**Mean nearest-neighbour distance of WO3 (ReO3 type) and the biaxial strain in the (111) plane required for a given value**

Calculations with HSE06 in the unnamed plane-wave code are carried out at several values of the biaxial strain in the (111) plane until the mean nearest-neighbour distance of WO3 (ReO3 type) lies within 0.001 Å of 1.898 Å. The available runs are limited to the settings 0, +1.2, +2.4 and +3.6 %.

At 0 %, the starting point, the result is 1.891 Å. The search has so far produced a value that is too low. Because stretching a crystal usually moves its atoms apart, it proceeds to +1.2 %, where the result is 1.898 Å. This falls within the tolerance of the target, so the search ends.